Calculations with r2SCAN in Quantum ESPRESSO 7.5 were used to find the pressure that brought the minimum direct gap of S (R-3) to 1.9 eV, within 0.1 eV. Structures used here came from an earlier relaxation with HSE06+D3. The runs were limited to 0, 2, 4 and 8 GPa. No other settings were possible.

The first run, at 0 GPa, gave 2.6 eV. The first run had used a setting at one end of the range, and its result was too high. Only settings on one side were left, so 2 GPa came next. It gave 2.3 eV. A linear estimate placed the target at about 4.7 GPa. The run was made at 4 GPa instead, as the nearest possible setting, and gave 2.1 eV. The change went toward the target but did not reach it. A run further on, at 8 GPa, gave 1.9 eV. This result was close enough to the target of 1.9 eV, within the tolerance, and the search was finished.